The aim was to find, among 12 crystals that contain selenium, one whose formation energy is -0.9741 eV/atom to within 0.0300 eV/atom, calculating candidates one after another with vdW-DF-cx in VASP 6.6.1.

The table below lists the volume per atom of each candidate, as known from earlier calculations.

| candidate | structure | volume per atom (Å³) |
|---|---|---|
| ScSe | NiAs type | 20.120 |
| Na4SeS5 | Cm | 21.333 |
| NbCu3Se4 | P-43m | 21.992 |
| TaMoSe4 | P-6m2 | 20.688 |
| NbAu3Se4 | P-43m | 26.868 |
| InSbSe3 | R3m | 25.810 |
| GeSb2Se4 | R3m | 25.295 |
| Na4Se5S | Cm | 23.869 |
| HfTaSe4 | P-6m2 | 22.338 |
| Pt3Te5Se | R3 | 23.748 |
| AlGa2InSe4 | P3m1 | 25.681 |
| Na2Se3 | Cmc2_1 | 24.096 |

Earlier results for crystals that contain selenium show that those with a larger volume per atom mostly have a higher formation energy, which guides the choice among these candidates.

For NbAu3Se4, the first candidate, the formation energy is -0.2279 eV/atom. This is too high, so we turned to a crystal with a smaller volume per atom: HfTaSe4, whose volume per atom is 22.338 Å³, gives -0.9788 eV/atom. That is close enough to the target, -0.9741 eV/atom, and the search ends with this crystal after two runs.